### Biaxial strain in the (0001) plane as a means of setting the volume per atom of Cd2Hg2Te3Se (R3m)

The question addressed here is what biaxial strain in the (0001) plane gives Cd2Hg2Te3Se (R3m) a volume per atom of 33.71 Å³, allowing a deviation of 0.06 Å³. It is answered by calculations with r2SCAN in the unnamed code. The setting may take the values -0.75, 0, +0.75 and +1.5 % and no others.

At 0 %, the initial calculation yields 33.83 Å³. So far the value is too high. It is known that stretching a crystal usually gives it more volume. The search therefore continues with -0.75 %, and the result is 33.54 Å³. The results for -0.75 % and 0 %, which are neighbours among the available settings, lie on opposite sides of 33.71 Å³, and neither is within the tolerance. The closest result is that of 0 %, namely 33.83 Å³. Drawing a straight line between the two results, the target is met at about -0.31 %.